Which of 10 crystals of space group Pm has a volume per atom of 13.899 Å³, within 0.500 Å³? The volume per atom is calculated with PET-MAD-S 1.6 in UPET 0.3.1, one candidate at a time. The table below lists the mean atomic mass of every candidate, known beforehand.

```
candidate	mean atomic mass (u)
Pt2Te3Se	142.0
Zn4Hg4Te4SeS3	109.3
Ga3AlN4	36.5
Hf3Ti5Si8	62.5
AlBSbAs	58.6
ZrVSiGe	60.7
Si3Ge4Pb	72.7
Lu2Y2N3F3	62.7
ZnHg3Se2S2	111.2
TaNb3Si3Ge	77.1
```

For crystals of space group Pm, earlier results link mean atomic mass and volume per atom: where the mean atomic mass is higher, the volume per atom is mostly larger. This trend guides the choice. The calculation for Zn4Hg4Te4SeS3, the first candidate, gives 27.468 Å³. Above the target: the next choice is Ga3AlN4, with a lower mean atomic mass of 36.5 u, giving 11.131 Å³. A straight line through the last two points reaches the target at a mean atomic mass near 48.8 u. Closest among the rest is AlBSbAs, with 58.6 u, giving 20.776 Å³. The search ends without a match. From the results so far and the rule that guided the search, the wanted crystal should have a mean atomic mass between 36.5 u and 58.6 u. None of the untried candidates falls in that range. The closest result is that of Ga3AlN4, with 11.131 Å³.